Which biaxial strain in the (100) plane gives Sr2HfTiO6 (Pmm2) the wanted density

For Sr2HfTiO6 (Pmm2), the biaxial strain in the (100) plane is varied until the density reaches 6.04 g/cm³, within 0.03 g/cm³. Each value comes from PET-OMat-S in UPET 0.3.1. The calculations can be run at -3, -1.5, 0, +1.5 and +3 % and at no other settings.

A first run at 0 % yields 6.17 g/cm³. So far the result is too high. It is known that stretching a crystal usually lowers its density, so +3 % is the next setting to try. It gives 5.93 g/cm³.

The last two runs, joined by a straight line, point to about +1.6 %. The closest setting we can use is +1.5 %, giving 6.05 g/cm³. This matches the target of 6.04 g/cm³ within tolerance. The search stops after three runs.